The task: among 14 crystals that contain zinc, find one whose effective hole mass is 0.59 mₑ, within 0.02 mₑ. We run LDA in SIESTA 5.4.2 for one crystal at a time. First, the band gap of every candidate. Earlier calculations give these values:

| candidate | band gap (eV) |
|---|---|
| ZnCd3Te3Se (R3m) | 0.4 |
| MgZn2CdSe4 (P3m1) | 1.1 |
| Zn2Cd4SeS5 (P3m1) | 0.8 |
| ZnIn2Te4 (I-4) | 0.8 |
| Mg2ZnCdS2O2 (Pm) | 1.2 |
| MgZn3O4 (Pm) | 1.5 |
| Mg2ZnCdSO3 (Pm) | 0.7 |
| Mg2ZnCd3Te2Se4 (Cm) | 0.9 |
| ScZnAlSnN4 (Pm) | 1.0 |
| Mg3Zn3Se5S (Cm) | 1.8 |
| Zn2CdS3 (P3m1) | 1.6 |
| Zn5Se2S3 (R3m) | 1.6 |
| ZnSiN2 (R-3m) | 2.5 |
| Zn2Cd2Te3Se (R3m) | 0.6 |

Earlier results give us a rule of thumb for crystals that contain zinc. When the band gap is larger, the effective hole mass is mostly larger too. This guides which candidate we try.

1. First candidate: MgZn3O4. Its effective hole mass is 0.69 mₑ.
2. The result is too high. We move to a smaller band gap and take Mg2ZnCdS2O2 (1.2 eV). It gives 0.58 mₑ.

This is the crystal we were looking for.